For InP (zinc blende), the pressure is sought at which the density equals 4.71 g/cm³ to within 0.01 g/cm³. Each run uses vdW-DF-cx in SIESTA. The available settings are limited to 0, 1, 2 and 3 GPa.

The first run, at 0 GPa, gives 4.64 g/cm³. It is known that pressure raises the density. With the value so far too low, the search moves to 1 GPa, which yields 4.71 g/cm³. With this result inside the tolerance, the search is complete after two runs.